### Finding the biaxial strain in the (001) plane at which HfO2 (P2_1/c) has a desired minimum direct gap

Calculations with PBE in CP2K 2026.2 were used to locate the biaxial strain in the (001) plane at which the minimum direct gap of HfO2 (P2_1/c) came to 4.207 eV, within 0.007 eV. Structural relaxation had been performed beforehand with r2SCAN. Only the settings -1.2, 0, +1.2 and +2.4 % were available for the calculations.

The first run, at 0 %, gave 4.247 eV. The value so far was too high, so a second calculation was performed at +1.2 % to determine the direction. This gave 4.207 eV. The target of 4.207 eV was thus met within the tolerance, and no further runs were made.